Among 12 crystals that contain platinum, we search for one with a maximum atomic spin moment of 3.7 μB, within 0.1 μB. Candidates are calculated one at a time with PBE in VASP 6.6.1. The crystal structures were relaxed beforehand with PBEsol. The table lists the density of states near the Fermi level of the candidates, taken from earlier calculations.

| candidate | DOS within 0.2 eV of the Fermi level (states/eV per atom) |
|---|---|
| MnPt3 (Cu3Au type) | 0.8 |
| CoNiPt2 (Cm) | 1.2 |
| MnFe4Pt5 (P2/m) | 0.7 |
| FeCo6Pt (P4/mmm) | 1.1 |
| Mn2FePt (F-43m) | 1.1 |
| FePt (P4/mmm) | 0.6 |
| Fe2Ni2Pt (R-3m) | 0.8 |
| Ni2Pt (Immm) | 1.5 |
| Fe4Pt (I4/mmm) | 1.0 |
| Ni3Pd2Pt3 (Pmmm) | 1.6 |
| Fe2CoCu3Pt2 (Pmm2) | 0.7 |
| FeCoNiPt (Pmmm) | 0.7 |

Among crystals that contain platinum, a higher density of states near the Fermi level has mostly gone with a smaller maximum atomic spin moment in earlier results. The search uses this as a guide.

The maximum atomic spin moment of Mn2FePt, the first candidate, comes out as 2.9 μB. Too low, so we move to a lower density of states near the Fermi level: MnPt3, with 0.8 states/eV per atom, gives 3.7 μB. This is within tolerance of the target, 3.7 μB, so this crystal is the one sought. The search took two runs.